The band gap of crystals that contain arsenic: a targeted search

We look for a crystal among 9 crystals that contain arsenic whose band gap is 1.90 eV, to within 0.01 eV. Each candidate is calculated separately with evGW@r2SCAN, using VASP 6.6.1. Before these calculations, all structures were relaxed with PBEsol. The following table gives the known mean atomic mass of the candidates.

```
candidate	structure	mean atomic mass (u)
AlGaAsP	Pmm2	50.65
ZnGeAs2	I-42d	71.96
ZnSiAsP	I2_12_12_1	49.84
MgGeAs2	I-42d	61.69
Al3In2As4P	Imm2	64.12
Zn2Si2AsP3	C2	44.35
B3AsP2	Pmm2	28.22
Zn2Si2As3P	C2	55.33
ZnSiAs2	I-42d	60.83
```

Earlier results for crystals that contain arsenic show that those with a higher mean atomic mass mostly have a smaller band gap. This guides the choice of the next candidate.

1. The first calculation, for B3AsP2, gives 1.99 eV.
2. The result is above the target. We therefore choose a candidate with a higher mean atomic mass, namely Zn2Si2AsP3 (44.35 u), and obtain 1.96 eV.
3. Too high. The next candidate should have a higher mean atomic mass, so we take ZnSiAsP, whose mean atomic mass is 49.84 u. Result: 1.90 eV.

The search is complete: this is the crystal we were after, found after three runs.